### Target band gap in crystals of space group Cm

Which of 9 crystals of space group Cm has a band gap within 0.04 eV of 3.14 eV? Candidates are calculated one by one with PBEsol in VASP.

For each candidate, the formation energy from earlier calculations is given below.

\begin{tabular}{lr}
\hline
candidate & formation energy (eV/atom) \\
\hline
TaW2Si3Ge3 & -0.274 \\
MgAlGaO4 & -2.653 \\
ZnCd2Hg3Te3Se3 & -0.305 \\
Al12BiSb4AsP6 & -0.272 \\
AlB5As2P4 & -0.168 \\
ZnIn2Se3S & -0.576 \\
CrFeOs2Sb6As2 & -0.045 \\
InAg3 & 0.000 \\
Mg2SnSe2O2 & -1.398 \\
\hline
\end{tabular}

The candidates are crystals of space group Cm. For such crystals of space group Cm, earlier results link a higher formation energy with a smaller band gap in most cases. The choice relies on this link.

The first calculation, for AlB5As2P4, yields a band gap of 0.60 eV. Since the value is below the target, a crystal with a lower formation energy is chosen next. This is MgAlGaO4 (-2.653 eV/atom), which gives 3.12 eV. The value falls inside the tolerance. This is the crystal the search was for.